Adjusting share of C replaced by B to reach a target lattice parameter a in ScTaC2 (Pmmn)

Calculations at the PBEsol level in VASP are used here to find at which share of C replaced by B the lattice parameter a of ScTaC2 (Pmmn) equals 3.1938 Å, within 0.0010 Å. We can run the calculations at 0, 6.25, 12.5 and 25 %, and at no other settings.

The search begins at 25 %, which gives 3.1993 Å.

Starting from an end setting gave a result that is too high. The search therefore proceeds in the one direction left open, to 12.5 %, where the result is 3.1943 Å.

Here the result falls within the tolerance around the target 3.1938 Å, and the search ends.